# Which of the crystals of space group Cm has the wanted volume per atom

To find which of 9 crystals of space group Cm comes within 0.600 Å³ of a volume per atom of 10.098 Å³, I ran PBEsol in VASP 6.6.1 for one candidate at a time.

The candidates and their known mean atomic masses are as follows.

| candidate | mean atomic mass (u) |
|---|---|
| Zr3HfTi2N4 | 60 |
| Ta3Si4Ge2C5 | 61 |
| Sn9C | 108 |
| Al2In3SbN4 | 58 |
| Sc3Zn2Ga3CdO12 | 37 |
| Ti3Si3C5 | 26 |
| Al2In3As2P3 | 64 |
| HfTiO4 | 48 |
| GaIn5As3P3 | 80 |

Earlier results for crystals of space group Cm point to a rule that holds for most of them: a higher mean atomic mass goes with a larger volume per atom. The candidates were picked on that basis.

I started with Al2In3As2P3. Its volume per atom comes out as 24.233 Å³. The result is above the target, so I took Ti3Si3C5, with a lower mean atomic mass of 26 u. It gives 10.146 Å³. That meets the target of 10.098 Å³, and the search stops after two runs.